**A screen of crystals that contain indium by effective hole mass**

We look for a crystal with an effective hole mass of 0.40 mₑ, allowing 0.01 mₑ, among 12 crystals that contain indium. One candidate at a time is calculated with r2SCAN+D3(BJ) in GPAW. Earlier calculations give the band gap for every candidate, as listed below.

| candidate | structure | band gap (eV) |
|---|---|---|
| In2TeSe | Pmn2_1 | 0.7 |
| Al5Ga2InTe3Se5 | Pm | 1.3 |
| GaIn3S4 | Pm | 1.3 |
| GaIn3Te2SeS | Cm | 0.8 |
| Ga2In6Te3Se5 | Pm | 0.6 |
| In3Se2S | Cm | 1.0 |
| Mg2In2Te2Se3 | P-3m1 | 1.6 |
| GaInS3 | Cmc2_1 | 2.3 |
| Ga3InSe4 | Cm | 1.2 |
| GaInS2 | P6_3mc | 1.5 |
| Ga5InS6 | Cm | 1.9 |
| Ga2In2Te2SeS | Cm | 0.7 |

For crystals that contain indium, previous results suggest a simple guide: where the band gap is larger, the effective hole mass is mostly larger as well. The candidates are picked with this in mind.

1. For In3Se2S, the first candidate, the calculated effective hole mass is 0.27 mₑ.
2. Because this is too low, we try GaInS2, which has a larger band gap (1.5 eV), and obtain 0.40 mₑ.

That is within the tolerance of the target, and this crystal is the one we wanted.